Using G0W0@r2SCAN in VASP 6.6.1, candidates from 13 crystals that contain selenium are calculated one after another until one has a band gap of 2.1 eV, within 0.1 eV. Before these calculations, each structure was relaxed with r2SCAN. The mean atomic mass of each candidate is already known:

| candidate | structure | mean atomic mass (u) |
|---|---|---|
| MgSe | zinc blende | 52 |
| Cu2HgSiSe2S2 | Fmm2 | 72 |
| HgCdSe2 | Cm | 118 |
| IrSbSe | P2_13 | 131 |
| ZnSe | wurtzite | 72 |
| AlSe | Pnnm | 53 |
| Al4SeC2S | I-4 | 30 |
| Ag2Se | Cmcm | 98 |
| BeSe | zinc blende | 44 |
| Mg2TeSe | P4/mmm | 64 |
| CuBSe2 | I-42d | 58 |
| CaWSe4 | I4_1/a | 90 |
| Mg4TeSe3 | Pm-3m | 58 |

Among crystals that contain selenium, a higher mean atomic mass has mostly gone with a smaller band gap in earlier results, and the choice follows this.

1. First: AlSe, with a band gap of 2.6 eV.
2. Too high, so next is Mg2TeSe, with its higher mean atomic mass (64 u). It comes out at 1.9 eV.
3. Below the target. A lower mean atomic mass is tried with CuBSe2 (58 u), which gives 2.1 eV.

The match to 2.1 eV identifies this crystal as the one sought. Three runs were made in all.